Target: a lattice parameter a of 4.1096 Å (tolerance 0.0040 Å) for BaCaZr2O6 (P4/mmm), to be reached by adjusting the pressure. Method PBE, code VASP 6.6.1. No settings other than 0, 2.5, 5 and 10 GPa can be run.

Starting at 0 GPa gives 4.1869 Å. Because pressure usually shortens the lattice parameters, a value that is too high calls for a move toward 2.5 GPa. That run gives 4.1649 Å.

From the last two runs, a linear estimate gives roughly 8.8 GPa. The closest setting that can be used is 10 GPa. It yields 4.1068 Å. This is within the tolerance, and the search ends after three runs.